## Setting the mean nearest-neighbour distance of Bi2TeO2 (R3m): a search over pressure

Calculations with rev-vdW-DF2 in VASP determine the pressure at which Bi2TeO2 (R3m) has a mean nearest-neighbour distance of 2.5354 Å, to within 0.0020 Å. The available settings are limited to 0, 2, 4, 6 and 8 GPa.

The search begins at 0 GPa, with a result of 2.5743 Å. Current result: too high. Because pressure usually brings the atoms closer together, the search moves to 4 GPa. Result: 2.5481 Å. By a linear estimate the target lies at about 5.9 GPa. The next run is at the nearest available setting, 6 GPa: 2.5363 Å. This is within tolerance. The search ends.